At what pressure does the band gap of CdPbS2 (P3m1) come to 0.885 eV, to within 0.008 eV? I looked for it with WC, run in PySCF 2.15.1. The structures were not relaxed with the method used here. That step was done with r2SCAN. I can only run it at 0, 0.5, 1 and 2 GPa.

I started at 0 GPa. That gives 1.040 eV. Since the first run already used a setting at the end of the range, there was nowhere to go but back. Its value had been too high. I moved to 0.5 GPa. That run gives 1.002 eV. A straight line through the last two runs reaches the target at about 2.04 GPa. The nearest available setting is 2 GPa, which gives 0.888 eV. At 2 GPa I get 0.888 eV, which is within tolerance. That ends the search after three runs.